Task: find the biaxial strain in the (0001) plane at which the density of Ba2TlPCl2 (P-6m2) reaches 4.493 g/cm³, within 0.010 g/cm³. Calculations use r2SCAN in GPAW 26.7.0. The calculations cover 0, +1.5, +3 and +4.5 %. No other settings are available.

Start at +3 %. Result: 4.403 g/cm³. It is known that stretching a crystal usually lowers its density. The value is too low, so +1.5 % is the next setting. It gives 4.495 g/cm³. This is within the tolerance. The search ends after two runs. By interpolation, the setting for exactly 4.493 g/cm³ is about +1.53 %.